Goal: find the biaxial strain in the (001) plane that brings the c-axis lattice thermal conductivity at 300 K of Al2InAsP2 (I-4m2) to 15.7 W/(m K), give or take 0.1 W/(m K). Method: PET-OMAD-S, code: UPET 0.3.1. Only -3, -1.5, 0, +1.5 and +3 % are available as settings for a run.

Our first setting is 0 %. It gives 16.2 W/(m K). Above target. To learn which way the value moves, we run at +1.5 % as well and obtain 15.7 W/(m K). The result lies within the tolerance, and we stop the search at this point.